### Finding the pressure that gives TiN (rock salt) a chosen mean nearest-neighbour distance

The aim is to find the pressure that brings the mean nearest-neighbour distance of TiN (rock salt) to 2.088 Å within 0.001 Å. We calculate this with GFN1-xTB in tblite. We compute this quantity only at 0, 1.5, 3, 4.5 and 6 GPa.

The first run, at 0 GPa, gives 2.093 Å. Because pressure usually brings the atoms closer together and the present value is too high, we choose 3 GPa as the next setting. It gives 2.084 Å. A straight line through the last two runs reaches the target at about 1.7 GPa. The nearest available setting, 1.5 GPa, gives 2.088 Å. The result meets the tolerance, and no further runs are needed.